**Locating a wanted density among crystals of two elements**

Calculations with TM in VASP 6.6.1 search 12 crystals of two elements for a density of 5.47 g/cm³, within 0.40 g/cm³, one candidate at a time. The following table gives the known mean atomic mass of all candidates.

```
candidate           mean atomic mass (u)
Al2Cu (I4/mcm)                     39.17
MgTe (zinc blende)                 75.95
ZrAu (P4/nmm)                     144.10
MnAl (CsCl type)                   40.96
MnSn2 (P4/mmm)                     97.45
Pd2Mo (I4/mmm)                    102.93
PbO2 (Pa-3)                        79.73
BP (R-3m)                          20.89
AlFe3 (Fm-3m)                      48.63
MnTe (zinc blende)                 91.27
W2Ge (P-31m)                      146.77
VAu (P4/nmm)                      123.96
```

Earlier results for crystals of two elements show that those with a higher mean atomic mass mostly have a higher density, and this guides the choice of the next candidate. The search starts with VAu, whose density comes out at 13.51 g/cm³. To bring the result down, the next candidate is Al2Cu, whose mean atomic mass of 39.17 u is lower. It gives 4.57 g/cm³. From the last two results, a linear estimate places the target at a mean atomic mass of about 47.71 u. We choose AlFe3, whose mean atomic mass of 48.63 u is nearest, and obtain 7.05 g/cm³. A straight line through the last two results puts the target at a mean atomic mass of about 42.60 u. Of the candidates left, MnAl comes nearest with 40.96 u, and it gives 5.47 g/cm³. With this result, the search has found the crystal it looks for.